# Selecting, from crystals that contain barium, a crystal of given formation energy

Calculations with PBE in CP2K are used to find, among 15 crystals that contain barium, a crystal with a formation energy of -2.33 eV/atom, within 0.10 eV/atom. The candidates are treated one at a time.

For each candidate, the mean nearest-neighbour distance has been determined in previous calculations, as summarised in the table below.

```
candidate,structure,mean nearest-neighbour distance (Å)
K2Ba3Sr2Ca,R3m,4.20
Ba2SbI,P3m1,3.47
Ba2TeO,P3m1,2.81
BaSi2O5,C2/m,1.83
BaSrZr2O6,I-42m,2.25
Ba2ScNbO6,P4/mmm,2.20
BaSrNiWO6,F-43m,2.13
BaAl4,I4/mmm,2.88
BaSrHfSnO6,I-4,2.21
Ba2HgGeO5,Pmm2,2.16
BaCaZn2Ge2,P-6m2,2.81
BaCa2Sb2,Cmc2_1,3.23
Ba2ScTaO6,Pmm2,2.17
BaZr2PbO6,Pmm2,2.21
BaMgF4,P4/mmm,2.39
```

In selecting candidates, use is made of the observation, based on earlier results for crystals that contain barium, that a larger mean nearest-neighbour distance is mostly associated with a higher formation energy. As the first candidate, BaSi2O5 is calculated, yielding a formation energy of -2.58 eV/atom. Since the result falls short of the target, the next candidate is chosen with a larger mean nearest-neighbour distance. This is BaSrNiWO6, with a mean nearest-neighbour distance of 2.13 Å, and its calculation yields -2.36 eV/atom. The result matches the target of -2.33 eV/atom within the tolerance, so this crystal is identified as the one sought.